To find which of 11 crystals that contain indium has a band gap of 0.554 eV within 0.060 eV, calculations with HSE03 in VASP were carried out candidate by candidate. Relaxation of the crystal structures had been carried out with PBE before these calculations. The following table gives the known mean atomic mass of every candidate.

| candidate | structure | mean atomic mass (u) |
|---|---|---|
| AlIn3Sb4 | P3m1 | 107.3 |
| AlIn3N4 | P3m1 | 53.4 |
| TiInAs2 | P3m1 | 78.1 |
| AlIn2N3 | I-4m2 | 49.8 |
| AlIn3As4 | P3m1 | 83.9 |
| In3SbAs2 | I-4m2 | 102.7 |
| AlIn3P4 | P3m1 | 61.9 |
| In3AsP2 | P3m1 | 80.2 |
| GaInAsP | Cm | 72.6 |
| AlInP2 | Cm | 50.9 |
| AlInAsP | Pmm2 | 61.9 |

The selection was guided by earlier results for crystals that contain indium, in which a higher mean atomic mass is mostly accompanied by a smaller band gap.

1. The calculation for AlInAsP, taken first, gave 1.489 eV.
2. As the value exceeded the target, AlIn3As4, whose mean atomic mass is higher at 83.9 u, was calculated next and gave 0.457 eV.
3. By a linear estimate from the two latest results, the target corresponds to a mean atomic mass of about 81.8 u. The closest remaining candidate, In3AsP2 at 80.2 u, yielded 0.580 eV.

This crystal is thus the one that was looked for, and no further candidates were calculated.